# Adjustment of share of In replaced by Al to reach a target lattice parameter c in In2O3 (Pbcn)

To establish the share of In replaced by Al that gives In2O3 (Pbcn) a lattice parameter c of 5.00 Å, within 0.03 Å, a series of PBE calculations is run in VASP 6.6.1. Calculations are available only at 0, 37.5, 62.5, 75 and 100 %.

Initially, a run is made at 0 %. It returns 5.68 Å. A value that is too high at the very edge of the range leaves only one direction open. Accordingly, 62.5 % is tried next, with a result of 5.22 Å. A linear estimate from the last two runs places the target at about 92 %. The run is made at 100 %, the nearest available setting, and gives 4.99 Å. This satisfies the tolerance. The search therefore ends, having required three runs in total.